The task was to set the biaxial strain in the (0001) plane so that BN (P6_3/mmc) had a minimum direct gap of 4.787 eV, within 0.020 eV. Calculations with HSE06@PBE in GPAW 26.7.0 answered it. Before these calculations, the structures were relaxed with r2SCAN+rVV10. The available settings were -1.5, 0, +1.5 and +3 %. No others could be used.

First we tried +1.5 %. That gave 4.737 eV. That was too low. One run did not show which way to go, so we tried 0 %. It gave 4.857 eV. We stopped here. The neighbours 0 % and +1.5 % gave results on either side of the target of 4.787 eV, but both fell outside the tolerance. The closer was +1.5 %, at 4.737 eV. Interpolating linearly between them gave roughly +0.9 %.